# Picking one of the crystals that contain ruthenium by its volume per atom

Which of 14 crystals that contain ruthenium has a volume per atom of 13.8 Å³, within 0.3 Å³? To find out, I calculated the volume per atom for one candidate at a time. I used revPBE in SIESTA 5.4.2. The mean atomic mass is already known for every candidate. It is listed in the table below.

```json
[
  {"candidate": "SrRu2PbO6 (Imm2)", "mean atomic mass (u)": 59},
  {"candidate": "BaSrZrRuO6 (F-43m)", "mean atomic mass (u)": 51},
  {"candidate": "ZrRu (CsCl type)", "mean atomic mass (u)": 96},
  {"candidate": "GaRu (CsCl type)", "mean atomic mass (u)": 85},
  {"candidate": "TiRu (CsCl type)", "mean atomic mass (u)": 74},
  {"candidate": "Al8Ni2PtRu (C2)", "mean atomic mass (u)": 52},
  {"candidate": "AlRu (CsCl type)", "mean atomic mass (u)": 64},
  {"candidate": "TiRuO3 (R3c)", "mean atomic mass (u)": 39},
  {"candidate": "ScCd2Ru (Heusler)", "mean atomic mass (u)": 93},
  {"candidate": "RuMoN2 (P-3m1)", "mean atomic mass (u)": 56},
  {"candidate": "Ni7RuSi4 (P-3m1)", "mean atomic mass (u)": 52},
  {"candidate": "NiRuSi4 (R-3m)", "mean atomic mass (u)": 45},
  {"candidate": "ScZn2Ru (Heusler)", "mean atomic mass (u)": 69},
  {"candidate": "TaNbRu2 (P4/mmm)", "mean atomic mass (u)": 119}
]
```

We use a trend to guide the search. For crystals that contain ruthenium, earlier results link a higher mean atomic mass to a larger volume per atom in most cases. For the first run, I chose ScZn2Ru. Its calculated volume per atom is 15.8 Å³. Since the value is too high, the search moves to a lower mean atomic mass. The next candidate is BaSrZrRuO6, with 51 u. It gives 14.0 Å³. The target of 13.8 Å³ is met within the tolerance. The search over crystals took two runs.